Finding the uniaxial strain along z that gives K3Sb (P6_3/mmc) a desired energy above the undeformed crystal

The question addressed here is at which uniaxial strain along z the energy above the undeformed crystal of K3Sb (P6_3/mmc) reaches 3.2 meV/atom, within 0.1 meV/atom, and it is answered by PBEsol calculations in the unnamed plane-wave code. Calculations are available only at +0.75, +1.5, +2.25 and +3 %, so the answer can be given only in terms of these settings.

The first setting tried is +1.5 %, which gives 0.8 meV/atom. The value obtained so far is too low, and since the energy rises as the crystal is deformed further, the next run was placed at +3 %, which gave 3.1 meV/atom. The result is thus within the tolerance, which concludes the search after two runs.